For ScAl2 (cubic Laves), the biaxial strain in the (001) plane is sought at which the density equals 2.99 g/cm³ within a tolerance of 0.01 g/cm³. The calculations use WC in SIESTA 5.4.2. At settings other than 0, +1.5, +3 and +4.5 %, no runs could be done.

The search begins at 0 %, where the result is 3.07 g/cm³. The current result is too high, and stretching a crystal usually lowers its density. This fixes the side on which the next setting is chosen. At +1.5 % the calculation gives 2.99 g/cm³. The result therefore agrees with the target of 2.99 g/cm³ within the tolerance, and no further run is needed.